Search among 10 films that contain nickel for one with a work function of 4.54 eV, with a tolerance of 0.05 eV. The work function of each candidate is calculated in turn, with PBEsol in VASP.

From earlier runs, the mean nearest-neighbour distance of each candidate is as follows.

| candidate | crystal structure | film | mean nearest-neighbour distance (Å) |
|---|---|---|---|
| Ni3Si(111) | Cu3Au type | 10.0 Å | 2.4275 |
| MgNiTe4(001) | P2_1/c | 10.0 Å | 2.5953 |
| MgNi(110) | CsCl type | 8.5 Å | 2.5564 |
| NiSb(10-10) | NiAs type | 10.2 Å | 2.5189 |
| CoNi3B2(110) | Fmm2 | 5.4 Å | 2.0158 |
| ScNi2Sb(110) | Heusler | 4.4 Å | 2.5268 |
| CaLaNi4Si4(100) | – | 8 Å, Ca at the surface | 2.3845 |
| Zr2InNi2(100) | P4/mbm | 3.6 Å | 2.5164 |
| Ni2CuPd(001) | – | 9 Å, Cu at the surface | 2.4353 |
| NiPtSi2(100) | Pmn2_1 | 5.3 Å | 2.2890 |

Guiding the choice: in earlier results for films that contain nickel, those with a larger mean nearest-neighbour distance mostly had a smaller work function.

Ni3Si(111) is calculated first and gives 5.08 eV. Above target, so the next pick is MgNiTe4(001), whose mean nearest-neighbour distance, 2.5953 Å, is larger. Result: 4.57 eV. Close enough to 4.54 eV. This crystal is the one, found after two runs.